Calculations with SevenNet, using SevenNet-l3i5, are performed candidate by candidate in order to find which of 10 crystals that contain germanium has a mean nearest-neighbour distance of 2.432 Å, within 0.030 Å.

The candidates, together with their mean atomic mass, already known, are set out below.

```json
[
  {"candidate": "Ge3Sn (P6_3mc)", "mean atomic mass (u)": 84},
  {"candidate": "Pd4GeSn (P-6m2)", "mean atomic mass (u)": 103},
  {"candidate": "Ge3C (P2/m)", "mean atomic mass (u)": 57},
  {"candidate": "Ge2SeS (R-3m)", "mean atomic mass (u)": 64},
  {"candidate": "AgGeF6 (P-1)", "mean atomic mass (u)": 37},
  {"candidate": "Ni2PdPtGe4 (Pm)", "mean atomic mass (u)": 89},
  {"candidate": "Si3GeO8 (P3m1)", "mean atomic mass (u)": 24},
  {"candidate": "TiNbGe4 (F222)", "mean atomic mass (u)": 72},
  {"candidate": "Zr2HfGeO8 (P2/m)", "mean atomic mass (u)": 47},
  {"candidate": "Fe2SiGe3 (I4mm)", "mean atomic mass (u)": 60}
]
```

For crystals that contain germanium, previous results indicate that the mean nearest-neighbour distance tends to be larger when the mean atomic mass is higher. This tendency informs which candidate is tried.

The calculation for Ge3Sn, the first candidate, yields 2.541 Å. This is too high, so a crystal with a lower mean atomic mass is taken next: TiNbGe4, whose mean atomic mass is 72 u. It gives 2.666 Å. The calculation for TiNbGe4 runs counter to the rule of thumb and takes the result further from the target. Clearly, the mean atomic mass is not the whole story, and the search continues. As the result exceeds the target, the next candidate should have a lower mean atomic mass. Ge3C, with 57 u, yields 2.046 Å. Of the candidates not yet calculated, Ge2SeS, with a mean atomic mass of 64 u, lies nearest to the linear estimate of 66 u. It gives 2.764 Å. On a linear estimate from the last two results, the target corresponds to a mean atomic mass of roughly 61 u. The closest remaining candidate is Fe2SiGe3, at 60 u, which yields 2.404 Å. This crystal therefore meets the requirement, and the search is complete.